Among 12 crystals that contain titanium, which one comes to a volume per atom of 8.87 Å³, within 0.20 Å³? To find out, MACE-MPA-0 calculations are run in MACE 0.3.16, one crystal at a time. The mean atomic mass of each candidate is already known and is listed below.

```
candidate	structure	mean atomic mass (u)
TiWC2	P-4m2	63.9
Ti2Cr2AlN3	P6_3mc	33.6
TiZnO3	Pna2_1	32.2
KScTi2O6	Pmm2	27.6
Ti3AlRh4	Im-3m	72.8
TiAl2N3	Pmmn	24.0
Zr3TiO8	P2/m	37.5
HfTiCN	P4/mmm	63.1
CdTiO3	I4/mcm	41.7
Ti2Nb3N5	R-3m	44.4
TiGa2Ag	P3m1	73.8
Zr2TiNb2N5	R-3m	48.6
```

To choose among the candidates, we use what earlier results show for crystals that contain titanium: a higher mean atomic mass mostly comes with a larger volume per atom.

For CdTiO3, the first candidate, the result is 11.48 Å³. Since the value lies above the target, we take TiAl2N3, whose mean atomic mass is lower at 24.0 u. Its result is 8.87 Å³. The result is within the tolerance. This is the crystal we were searching for.